At which biaxial strain in the (001) plane does the volume per atom of BaTaO3 (cubic perovskite) reach 13.59 Å³, within 0.03 Å³? You answer this with PBEsol calculations in GPAW. You can run the calculation only at -3, -2, -1 and 0 %.

You start at −3 % and obtain 13.01 Å³. The current value is too low. From physics we know that stretching a crystal usually gives it more volume, so −2 % is the sensible next choice. It yields 13.20 Å³.

The last two runs, joined by a straight line, suggest about +0.1 %. The closest available choice is 0 %, and it yields 13.59 Å³. That meets the target within the tolerance. The search ends here, after three runs.

The table below lists every run described above, in the order in which they were made.

```json
[
  {"strain (%)": -3, "volume per atom (Å³)": 13.01},
  {"strain (%)": -2, "volume per atom (Å³)": 13.20},
  {"strain (%)": 0, "volume per atom (Å³)": 13.59}
]
```